The target is a Fermi velocity of 1.77 ×10⁵ m/s for CdFeSO (R3m), to within 0.01 ×10⁵ m/s. Runs with optB88-vdW in SIESTA at different values of the strain along [0001] under uniaxial stress are used to locate it. Before these calculations, all structures were relaxed with PBEsol. Only the settings -1.5, -1, -0.5 and 0 % were available for the runs.

We begin at 0 %, which yields 1.84 ×10⁵ m/s. Since the value from the first run is too high and that run already used the end of the range, every remaining candidate lies on one side. The next candidate, -0.5 %, gives 1.80 ×10⁵ m/s. From a straight line through the latest two values, the target falls at roughly -0.88 %. Running the nearest setting, -1 %, gives 1.77 ×10⁵ m/s. This is within the tolerance of the target, so the search ends here.

All runs discussed so far are summarized in the following table, listed in the sequence in which they were carried out.

| strain (%) | mean Fermi velocity (×10⁵ m/s) |
|---|---|
| 0 | 1.84 |
| -0.5 | 1.80 |
| -1 | 1.77 |